For GaN (wurtzite), we look for the biaxial strain in the (10-10) plane that brings the maximum zone-centre phonon frequency without LO shift to 788 cm⁻¹, allowing a tolerance of 2 cm⁻¹. Each run is a Tersoff calculation in LAMMPS. Only the following settings can be computed: 0, +1, +2 and +3 %.

The first run, at +2 %, gives 766 cm⁻¹. That lies below the target. To see which direction helps, we add a run at +3 %, and obtain 754 cm⁻¹.

A linear estimate from the last two runs points to about +0.2 %. The nearest setting we can use is 0 %, and it gives 788 cm⁻¹. This value is close enough to the target, so the search is finished.